The aim is to find which of 11 films with (001) faces that contain zinc has a density of states near the Fermi level of 0.280 states/eV per atom, within 0.030 states/eV per atom. The density of states near the Fermi level is calculated with PBEsol in GPAW, one candidate at a time.

The mean nearest-neighbour distance of each candidate is already known from earlier calculations and is listed in the table below.

| candidate | crystal structure | film | mean nearest-neighbour distance (Å) |
|---|---|---|---|
| Ti2Zn(001) | I4/mmm | 5.4 Å | 2.688 |
| Ca3ZnAg2(001) | – | 14 Å, Zn at the surface | 2.902 |
| Ti4ZnAs4Se(001) | I4/mmm | 10.1 Å | 2.459 |
| HfTiZn(001) | – | 11 Å, Hf at the surface | 2.772 |
| ZrTiZn(001) | – | 11 Å, Zr at the surface | 2.773 |
| Zn2C(001) | P4_2/mnm | 8.2 Å | 1.952 |
| ZnBi(001) | Pbca | 12.4 Å | 2.644 |
| ZnGa3Au4(001) | – | 13 Å, Zn at the surface | 2.580 |
| ZnAl2(001) | Immm | 16.9 Å | 2.763 |
| ZnAlCu3(001) | – | 8 Å, Zn at the surface | 2.458 |
| MgZn2(001) | C2/c | 9.7 Å | 2.723 |

Previous work on films with (001) faces that contain zinc indicates that a larger mean nearest-neighbour distance usually accompanies a higher density of states near the Fermi level. This relation helps decide which candidate to try next.

For Ca3ZnAg2(001), the first candidate, the result is 0.711 states/eV per atom. Since the last result is too high, ZnAl2(001) is chosen next for its smaller mean nearest-neighbour distance of 2.763 Å. The calculation gives 0.369 states/eV per atom. A straight line through the last two results puts the target at a mean nearest-neighbour distance of about 2.727 Å. Of the crystals left, MgZn2(001) comes nearest (2.723 Å), and it gives 0.284 states/eV per atom. This is the crystal the search was looking for, so no further candidates need to be checked.